A worked search: the minimum direct gap of crystals that contain tungsten

In this example we had 12 crystals that contain tungsten and wanted to find one with a minimum direct gap of 0.91 eV, within 0.02 eV. We calculated the minimum direct gap with PBE+D3(BJ) in VASP, one candidate at a time.

The mean nearest-neighbour distance of each candidate was already known from earlier calculations. We listed these values in the table below.

```
candidate  structure  mean nearest-neighbour distance (Å)
W3MoS8         P-6m2                                 2.41
W3MoSe4S4       Pmm2                                 2.47
WMo2Se2S4         Cm                                 2.43
W2TeSe3         Pmm2                                 2.57
WMoTe2Se2         Pm                                 2.61
WMoS4           Pmmn                                 2.40
W3MoTe4S4       P3m1                                 2.52
WMoS4          P-6m2                                 2.40
WMoSe4          Pmma                                 2.53
WTeS            C2/m                                 2.50
WMoSe4            Pm                                 2.53
WSeS             R3m                                 2.45
```

Our choice was guided by earlier results for crystals that contain tungsten. In those, a larger mean nearest-neighbour distance had mostly come with a smaller minimum direct gap.

1. The first candidate was WMoSe4 (Pmma), and its minimum direct gap came out as 1.05 eV.
2. Too high. We moved to a crystal with a larger mean nearest-neighbour distance and chose W2TeSe3, at 2.57 Å. Its result was 0.90 eV.

Since this matched the target of 0.91 eV closely enough, we had found the crystal we wanted.